## Finding the thickness of a film with (110) faces that gives GaP (zinc blende) a set ionisation energy

Target: an ionisation energy of 5.303 eV for GaP (zinc blende), within 0.002 eV. Calculations with PBE+D3(BJ) in CP2K 2026.2 search over thickness of a film with (110) faces. The structures used here were relaxed with PBEsol in advance. Only the settings 5.8, 9.6, 13.5 and 17.3 Å are available for runs.

At 5.8 Å, the result is 5.382 eV. The first run used the extreme setting and gave a value that is too high, so only settings on one side remain. The next is 9.6 Å, which gives 5.320 eV. Not far enough yet. Continuing to 17.3 Å gives 5.297 eV. One side of the target is at 9.6 Å, the other at 17.3 Å. The run at 13.5 Å, between them, gives 5.303 eV. That meets the target of 5.303 eV within tolerance. The search stops here, after four runs.